Using MACE-MPA-0 in MACE, we determine at which strain along [001] under uniaxial stress the uniaxial stress of MnCoNi6 (P4/mmm) comes to -2.002 GPa, within 0.400 GPa. For this question, results exist at -2, -1, +1 and +2 % only.

The first run, at -2 %, gives -3.370 GPa. The value so far is too low. Since more stretching needs more tensile stress, the next setting to try is +1 %, which gives 1.908 GPa.

Drawing a straight line through the last two points gives about -1.2 % for the target. The nearest setting we can use is -1 %. It gives -1.747 GPa. At -1 % the result, -1.747 GPa, lies close enough to -2.002 GPa, and the search ends after three runs.